Screening crystals of space group R-3m that contain antimony by volume per atom

Suppose we need a volume per atom of 31.25 Å³, within 0.40 Å³, and have 14 crystals of space group R-3m that contain antimony to choose from. Using PBE in the unnamed plane-wave code, we calculate the volume per atom of one candidate after another.

Here are the candidates with their known mean atomic mass:

| candidate | mean atomic mass (u) |
|---|---|
| SbSe | 100 |
| Mn2SbN3 | 46 |
| Sb | 122 |
| Sb2As3 | 94 |
| GaBi2Sb3S | 126 |
| Sb2S5 | 58 |
| BiSb4 | 139 |
| SbSe5 | 86 |
| Sn2Sb3Te2 | 123 |
| Li3Pt3Sb2 | 106 |
| Sb5S2 | 96 |
| Ag3Sb2 | 113 |
| Si3Sb2 | 66 |
| HgSbSe2 | 120 |

For crystals of space group R-3m that contain antimony, earlier results suggest that the volume per atom is mostly larger when the mean atomic mass is higher. We let this guide the search. First comes SbSe5: 29.39 Å³. That is too low, so the next crystal should have a higher mean atomic mass: Sb5S2, with 96 u. It gives 28.41 Å³. The rule of thumb fails for Sb5S2: its result moved away from the target. The mean atomic mass is not the whole story, so we go on. Since the value is too low, the next candidate has a higher mean atomic mass: Ag3Sb2 with 113 u, giving 24.71 Å³. Against the rule of thumb, Ag3Sb2 took us away from the target. The mean atomic mass alone does not decide the result, so the search goes on. Since the value is too low, the next candidate has a higher mean atomic mass: BiSb4 with 139 u, giving 31.09 Å³. That matches 31.25 Å³ closely enough, and we have found our crystal.